Which of the crystals of space group Cm has the wanted maximum zone-centre phonon frequency without LO shift

Calculations with PET-MAD-S 1.6 in UPET are used to search 10 crystals of space group Cm. The target is a maximum zone-centre phonon frequency without LO shift of 413.0 cm⁻¹, with a tolerance of 30.0 cm⁻¹. One candidate is calculated at a time. Each candidate's volume per atom is available from earlier calculations. These values appear in the table that follows.

```json
[
  {"candidate": "Si7Pb9", "volume per atom (Å³)": 31.4},
  {"candidate": "GeSnBi2Te5", "volume per atom (Å³)": 34.3},
  {"candidate": "SiSnC", "volume per atom (Å³)": 17.8},
  {"candidate": "Al2GaAuSb4", "volume per atom (Å³)": 29.3},
  {"candidate": "W3MoSi7Ge", "volume per atom (Å³)": 13.5},
  {"candidate": "Si2Ge5C3", "volume per atom (Å³)": 14.1},
  {"candidate": "Al2Ga3InSb6", "volume per atom (Å³)": 30.1},
  {"candidate": "Cs2Rb2Se3S3", "volume per atom (Å³)": 34.5},
  {"candidate": "Ge4Sn4Te7Se", "volume per atom (Å³)": 30.4},
  {"candidate": "Al2GaSb2N", "volume per atom (Å³)": 21.1}
]
```

We draw on earlier results for crystals of space group Cm. In these, a larger volume per atom usually comes with a lower maximum zone-centre phonon frequency without LO shift. The search is guided accordingly. First, Si2Ge5C3 is calculated. Its maximum zone-centre phonon frequency without LO shift is 1043.1 cm⁻¹. The value is too high. A larger volume per atom is called for, so Si7Pb9 comes next (31.4 Å³). The result is 399.9 cm⁻¹. With this result the target is met. The search ends here.